We sought which of 11 crystals of four elements has a longitudinal speed of sound of 5.3 km/s, within 0.2 km/s, calculating the longitudinal speed of sound one candidate at a time with PBE in VASP. Earlier calculations provide the mean nearest-neighbour distance for every candidate, as summarized below.

| candidate | structure | mean nearest-neighbour distance (Å) |
|---|---|---|
| BaSr2Ti3O9 | P-3m1 | 2.145 |
| BeCd2TeSe2 | P3m1 | 2.494 |
| Ru2Sb2TeS | P2_1 | 2.510 |
| SiGeSn2O8 | Cmmm | 1.882 |
| ZrSnPb2O6 | Cm | 2.128 |
| Sr2HfSnO6 | P4/m | 2.193 |
| AlGa3SbP3 | Amm2 | 2.422 |
| TaW2CN2 | Amm2 | 2.207 |
| SrCdPCl | Pmm2 | 2.698 |
| BaHfAl2O6 | P4/mmm | 2.008 |
| LuYTa2O8 | P2 | 1.986 |

Since earlier results for crystals of four elements show that a larger mean nearest-neighbour distance mostly goes with a lower longitudinal speed of sound, the candidates are chosen with this in mind. A first calculation for TaW2CN2 gives 6.6 km/s. The value lies above the target, and the next candidate, BeCd2TeSe2, has a larger mean nearest-neighbour distance of 2.494 Å. It yields 3.7 km/s. On a linear estimate from the two most recent results, the target corresponds to a mean nearest-neighbour distance near 2.336 Å. The closest remaining candidate is AlGa3SbP3, at 2.422 Å. Its result is 5.4 km/s. Since this lies within the tolerance, this crystal is the one that was looked for, and three runs were needed in all.